The goal is a band gap of 1.4 eV, with a tolerance of 0.1 eV, among 13 crystals of space group P-3m1. We work through them one by one with PBEsol calculations in GPAW.

Earlier calculations give us the formation energy for each candidate. They are collected here:

\begin{tabular}{lr}
\hline
candidate & formation energy (eV/atom) \\
\hline
HfNb2CN2 & -1.27 \\
Na2InCl3 & -1.48 \\
BaSr2Zr3O9 & -3.35 \\
BaCa2S3 & -2.14 \\
KIrS2 & -0.77 \\
BaSr2Ti3O9 & -3.21 \\
TaNbVC3 & -0.57 \\
AlIn2As3 & -0.11 \\
In2Ag9Sn & -0.05 \\
Al2CuPd & -0.31 \\
Rb4ZrPtBr12 & -1.45 \\
TaVN2 & -1.13 \\
AlIn2Cu3O6 & -1.38 \\
\hline
\end{tabular}

Among crystals of space group P-3m1, a higher formation energy has mostly gone with a smaller band gap in earlier results, so we can use the formation energy as a guide.

For the first run we take AlIn2Cu3O6 and get 0.5 eV.

The value is below the target, so we move to BaCa2S3, with its lower formation energy of −2.14 eV/atom. It gives 1.9 eV.

A linear estimate from the last two results points to a formation energy of roughly −1.87 eV/atom. So we take Na2InCl3, whose formation energy is −1.48 eV/atom, and get 2.6 eV.

Against what the rule of thumb suggests, Na2InCl3 takes us further from the target, which shows the formation energy isn't the whole story. Since that's too high, we look for a higher formation energy. For Rb4ZrPtBr12 the formation energy is −1.45 eV/atom, and the result is 1.4 eV.

That meets the target of 1.4 eV within the tolerance, so this crystal is the answer. The search took four runs.